## A target band gap among crystals that contain bismuth

Calculations with PBEsol+D3(BJ) in SIESTA are used to find which of 17 crystals that contain bismuth reaches a band gap of 1.511 eV, within 0.100 eV. We go through the candidates one by one.

For every candidate, the mean nearest-neighbour distance is already known from earlier calculations. Here they are.

| candidate | mean nearest-neighbour distance (Å) |
|---|---|
| Bi4AsSe4Br (C2/m) | 2.8894 |
| Ca8Bi4SO (Cmmm) | 2.6649 |
| BiSbO4 (C2/c) | 2.0361 |
| KBiS2 (R-3m) | 2.9014 |
| Bi2Te2S (R-3m) | 2.9878 |
| Bi4AsIO4 (C2/m) | 2.4762 |
| Ca4Bi2O (I4/mmm) | 2.6378 |
| Bi4AsTe4Br (C2/m) | 3.0385 |
| SrBiSbO6 (P312) | 2.1020 |
| LiAgBi2O6 (R3) | 2.1317 |
| BiSbTe2Se (C2/m) | 2.9964 |
| Bi2S3 (R-3m) | 2.7792 |
| Rb2LiBiCl6 (P4/mmm) | 2.7495 |
| Cs2LiBiCl6 (P4/mmm) | 2.7816 |
| Cs2AgBiF6 (Fm-3m) | 2.4701 |
| BaBiBrO2 (I4mm) | 2.5463 |
| CaMg2Bi2 (P-3m1) | 2.9629 |

Earlier results for crystals that contain bismuth show that those with a larger mean nearest-neighbour distance mostly have a smaller band gap. We use this to guide the choice. Our first calculation is for Ca8Bi4SO. The band gap is 0.779 eV. Too low. To bring the value up, we move to a smaller mean nearest-neighbour distance. The next candidate is Cs2AgBiF6 with 2.4701 Å, and it gives 2.487 eV. A linear estimate from the last two results points to a mean nearest-neighbour distance of about 2.5814 Å. Among the remaining crystals, BaBiBrO2 is closest at 2.5463 Å, and it yields 1.538 eV. This crystal meets the target of 1.511 eV. The search took three runs.